In this example, the biaxial strain in the (001) plane is sought at which the volume per atom of Al2In2PN3 (Pmm2) reaches 15.03 Å³, within 0.01 Å³. The question is answered by calculations with r2SCAN in VASP 6.6.1. Runs are restricted to a fixed set of settings, namely 0, +0.75, +1.5 and +2.25 %.

To begin with, a calculation is made at 0 %. It gives 14.90 Å³.
A value that is too low has been obtained. As stretching a crystal usually gives it more volume, the next run is made at +0.75 %. This run yields 14.97 Å³.
A straight line through the last two runs reaches the target at about +1.39 %. The nearest setting available is +1.5 %, where 15.03 Å³ is obtained.
This is within the tolerance, so the search is complete.

The runs are collected in the following table in the order in which they were carried out.

| strain (%) | volume per atom (Å³) |
|---|---|
| 0 | 14.90 |
| 0.75 | 14.97 |
| 1.5 | 15.03 |